The question considered here is at which biaxial strain in the (0001) plane the density of SrAlSiH (P3m1) reaches 3.166 g/cm³, to within 0.005 g/cm³. It is answered by calculations with PBE in CP2K. Only the settings -2.25, -1.5, -0.75 and 0 % are accessible to calculation.

The initial run is made at 0 %. It gives 3.105 g/cm³. The next run uses -0.75 % and gives 3.137 g/cm³. This setting was chosen because the value so far was too low, and stretching a crystal usually lowers its density. A linear estimate from the last two results places the target near -1.43 %. The run is therefore made at -1.5 %, the closest setting available, and yields 3.169 g/cm³. It agrees with the target of 3.166 g/cm³ within the tolerance, which concludes the search.